The aim was to find, among 10 aluminium-doped crystals that contain nitrogen, a crystal with a substitution energy of 0.873 eV within 0.100 eV. Calculations used PET-OMat-S in UPET, one candidate after another.

The candidates and their change in volume per atom, taken from earlier calculations, are given below.

| candidate | crystal structure | defect | change in volume (%) |
|---|---|---|---|
| Si3N4 | Fd-3m | Al-doped, cell of 28 atoms | 2.18 |
| YSc2In2N5 | R-3m | Al-doped, cell of 30 atoms | -2.34 |
| Ba3LiN | P6_3/mmc | Al-doped, cell of 30 atoms | -2.75 |
| Si3Ge3N8 | P31c | Al-doped, cell of 28 atoms | 1.78 |
| Zn3Si2GeN6 | P31m | Al-doped, cell of 36 atoms | 0.28 |
| YScInN3 | Imm2 | Al-doped, cell of 30 atoms | -1.54 |
| SiGe3Sn2N8 | Pm | Al-doped, cell of 28 atoms | -2.30 |
| Mg2SiSnN4 | I-4 | Al-doped, cell of 32 atoms | -1.93 |
| Ga5In3N8 | P3m1 | Al-doped, cell of 48 atoms | -0.40 |
| In3TlN4 | P3m1 | Al-doped, cell of 32 atoms | -2.44 |

The choice of candidates followed a trend from earlier results for aluminium-doped crystals that contain nitrogen. In these, the change in volume per atom and the substitution energy mostly rise together.

1. Al-doped YScInN3 was calculated first. It gives -1.987 eV.
2. To raise the result, we chose Al-doped Si3Ge3N8, whose change in volume per atom is larger (1.78 %). This gives 0.812 eV.

This crystal meets the target of 0.873 eV, and the search ends.